The minimum direct gap of MgZnSe2 (P3m1) as a function of thickness of a film with (11-20) faces

For MgZnSe2 (P3m1), the minimum direct gap depends on the thickness of a film with (11-20) faces. We look for the setting that gives 2.8 eV, within 0.1 eV, using PBE in GPAW. The choice is restricted. Runs are possible at 4.1, 6.2, 8.3 and 10.4 Å, and not at values in between.

At 10.4 Å, the starting point, the value comes out as 2.2 eV. The opening run, at one extreme of the settings, fell short of the target. Because of this, only settings on one side are left. We try 8.3 Å next and obtain 2.3 eV. That step brought us closer but did not reach the target. We go on to 6.2 Å and obtain 2.4 eV. The last step went the right way but not far enough. The next run goes further, to 4.1 Å, and gives 2.8 eV. This is within the tolerance of the target, so the search ends after four runs.

The following table sums up the runs. They are listed in the same order as they were performed.

```
thickness (Å)  minimum direct gap (eV)
10.4                               2.2
8.3                                2.3
6.2                                2.4
4.1                                2.8
```